Which of 13 crystals that contain gadolinium has a volume per atom of 14.94 Å³, to within 0.30 Å³? The volume per atom is calculated with PBEsol in VASP, one candidate at a time. Below are the candidates and their already known mean atomic mass.

```
candidate            mean atomic mass (u)
GdBi (rock salt)                      183
Gd2TiAlO6 (P4/mmm)                     49
GdMgIr4 (F-43m)                       158
GdInO3 (P-3m1)                         64
LaGdO3 (P3m1)                          69
GdInO3 (P3m1)                          64
GdAl3Ag (I4mm)                         69
GdFe2 (cubic Laves)                    90
LaGdPd4 (F-43m)                       120
GdLuO3 (P-3m1)                         76
Gd2TiN3 (Immm)                         67
GdRh3B (Pm-3m)                         95
GdMn (CsCl type)                      106
```

Earlier results for crystals that contain gadolinium show that those with a higher mean atomic mass mostly have a larger volume per atom. This guides the choice here, though the rule is drawn from crystals that contain gadolinium only.

GdMn is calculated first and gives 21.07 Å³. Above the target, so the search moves to a lower mean atomic mass. GdInO3 (P-3m1), with 64 u, gives 13.03 Å³. Linear estimate from the last two results: a mean atomic mass of about 74 u. The closest remaining candidate is GdLuO3, at 76 u. It gives 13.22 Å³. The result falls short. Choosing a higher mean atomic mass leads to GdFe2 (90 u), which gives 15.08 Å³. The crystal matches the target of 14.94 Å³, so no further crystals need checking.